We look for a crystal among 12 crystals of space group R3m with a minimum direct gap of 3.243 eV. A deviation of up to 0.100 eV is accepted. Each candidate is calculated separately with FLEUR MaX-R8.1 at the PBEsol level. We list the mean atomic mass of each candidate, which is already known.

```
candidate    mean atomic mass (u)
Ge4SnTe2Se3                 90.13
YAgTeS                      89.11
Hf2GeN4                     69.38
Si7Ge                       33.65
Y2ScInN4                    49.20
InAlSb2                     96.33
ZnCdSe2                     83.93
Al2O3                       20.39
GePb4TeSe4                 134.49
GaInN2                      53.14
Si2GeN4                     26.40
Al2In3P5                    55.33
```

In earlier results for crystals of space group R3m, candidates whose mean atomic mass is higher mostly have a minimum direct gap that is smaller. We rely on this when choosing. We start with Si7Ge. The result is 1.259 eV. Too low. We move to a lower mean atomic mass and try Al2O3 (20.39 u). The result is 4.071 eV. A straight line through the last two results puts the target at a mean atomic mass of about 24.29 u. Of the remaining candidates, Si2GeN4 comes nearest (26.40 u). It gives 2.588 eV. Status: finished, no crystal found. From the results and the search rule, the wanted crystal would need a mean atomic mass from 20.39 u to 26.40 u. No remaining candidate has a mean atomic mass in that span. The closest value was the one for Si2GeN4, at 2.588 eV.